**Finding the biaxial strain in the (0001) plane that gives Ta2V3Si (P6_3/mmc) a target mean nearest-neighbour distance**

A mean nearest-neighbour distance of 2.6144 Å, within 0.0010 Å, is targeted for Ta2V3Si (P6_3/mmc) by varying the biaxial strain in the (0001) plane. All runs were made in VASP with r2SCAN. Calculations can be carried out at 0, +1.5, +3 and +4.5 % only.

At 0 %, a value of 2.5869 Å is obtained.

The value so far is too low. Since stretching a crystal usually moves its atoms apart, the next run uses +3 %, which gives 2.6144 Å.

With this, the tolerance is satisfied and the search was stopped.